# Finding the biaxial strain in the (0001) plane that gives GeTe (R3m) a chosen density

Which biaxial strain in the (0001) plane gives GeTe (R3m) a density of 5.971 g/cm³? The tolerance is 0.006 g/cm³. Runs with r2SCAN in GPAW settle this. Only the settings -0.75, 0, +0.75 and +1.5 % are available for runs.

The search starts at 0 %. The value there is 6.016 g/cm³. The result up to now is too high. The relevant fact is that stretching a crystal usually lowers its density. This points toward +1.5 %. At +1.5 % the value is 5.928 g/cm³. The last two runs define a straight line. It meets the target at about +0.77 %. At +0.75 %, the nearest setting, the value is 5.973 g/cm³. The result matches the target of 5.971 g/cm³ within the tolerance. The search stops after three runs.